Calculations with r2SCAN+D4 in VASP are used to find at which strain along [0001] under uniaxial stress the volume per atom of Sb2TeSe2 (R-3m) comes to 28.818 Å³, within 0.040 Å³. The choice of setting is limited to -2, -1, 0, +1 and +2 %.

First run: +2 %, giving 29.405 Å³. The value so far is too high. Since stretching a crystal usually gives it more volume, the next setting is +1 %. It gives 29.200 Å³. A linear estimate from the last two runs puts the target near −0.9 %. We run at −1 %, the closest setting, and get 28.821 Å³. The target is met within the tolerance, and the search is complete.

Runs, in the order they were made:

```
strain (%)  volume per atom (Å³)
2                         29.405
1                         29.200
−1                        28.821
```